Using PBEsol in VASP, we determine at which strain along [100] under uniaxial stress the volume per atom of HfWO5 (Pmn2_1) comes to 14.033 Å³, within 0.005 Å³. The data set covers the settings -1.5, -1, -0.5 and 0 % and no others.

A first calculation at 0 % yields 14.123 Å³.

The value so far is too high. Since stretching a crystal usually gives it more volume, the next setting to try is -1 %, which gives 14.060 Å³.

A straight line through the last two runs reaches the target at about -1.43 %. The nearest available setting is -1.5 %, which gives 14.030 Å³.

The value is within the tolerance, which completes the search after three runs.